To find the pressure that brings the volume per atom of ZrTaN2 (P3m1) to 13.83 Å³ (tolerance 0.02 Å³), we ran a series of PBE calculations in VASP 6.6.1. Within this study, runs can be made at 0, 1.5, 3, 4.5 and 6 GPa and at no other setting.

A first calculation at 0 GPa results in 14.26 Å³. At this stage the result was too high. It is known that pressure lowers the volume per atom, so 3 GPa was chosen next, giving 14.04 Å³.

At 6 GPa, the setting closest to the linear estimate of 5.9 GPa, the result is 13.83 Å³. This lies within the tolerance, and the search for 13.83 Å³ ended after three runs.

In the following table, the runs are collected in the order in which they were carried out.

| pressure (GPa) | volume per atom (Å³) |
|---|---|
| 0 | 14.26 |
| 3 | 14.04 |
| 6 | 13.83 |